The aim was to find the share of Se replaced by Te at which the entropy at 298 K of CaSe (rock salt) reached 37.0 J/(K·mol of atoms), within 0.3 J/(K·mol of atoms). This was answered with PBEsol calculations in Quantum ESPRESSO. Only the settings 0, 25, 50, 75 and 100 % were available for the runs.

The first run, at 100 %, gave 40.4 J/(K·mol of atoms). With the first run already at the end of the available settings and its result too high, only one side was left to search. The run at 75 % followed and gave 39.8 J/(K·mol of atoms).

The direction was right but the step too short. The next run, at 50 %, gave 38.6 J/(K·mol of atoms). A straight line through the last two runs reached the target at about 17 %. The nearest setting available, 25 %, gave 36.9 J/(K·mol of atoms). The value lay within the tolerance, which ended the search.